We search 13 crystals that contain lead for one whose band gap equals 1.10 eV within 0.10 eV. Each candidate requires a calculation with SCAN, carried out in GPAW 26.7.0. Structural relaxation was carried out beforehand, with r2SCAN. For all candidates, the mean atomic mass is known in advance:

```
candidate,mean atomic mass (u)
SnPb3Se4 (Pm-3m),132.02
PbZrO3 (cubic perovskite),69.28
ZnPb3SeS3 (Pm),107.77
TlPbI3 (cubic perovskite),158.46
SnPbO3 (cubic perovskite),74.78
ScNbPb2O6 (Amm2),64.83
PtSiPb (half-Heusler),143.46
TiSnPb2O6 (Fm-3m),67.70
ScTaPb2O6 (Fm-3m),73.63
TiSnPb2O6 (R3m),67.70
HgPb3S4 (P3m1),118.80
CsPbI3 (cubic perovskite),144.16
GePb6C5 (Pmm2),114.66
```

The choice is guided by earlier results for crystals that contain lead, which show that those with a higher mean atomic mass mostly have a smaller band gap.

The first candidate is TiSnPb2O6 (R3m), and its band gap comes out as 2.97 eV. The value is above the target, which points to a higher mean atomic mass. Accordingly, HgPb3S4 (mean atomic mass 118.80 u) is calculated and gives 0.96 eV. A straight line through the last two results puts the target at a mean atomic mass of about 115.24 u. Of the remaining candidates, GePb6C5 comes nearest (114.66 u), and it gives 0.00 eV. For GePb6C5, the value moved away from the target, contrary to the rule of thumb. Evidently the mean atomic mass does not decide the outcome alone, and the search goes on. Since the value lies below the target, SnPbO3 follows, with its lower mean atomic mass of 74.78 u. It yields 2.19 eV. The result exceeds the target. The next candidate therefore has a higher mean atomic mass: ZnPb3SeS3 (107.77 u), which gives 1.10 eV. This agrees with the target of 1.10 eV within the tolerance, which identifies the crystal sought after five runs.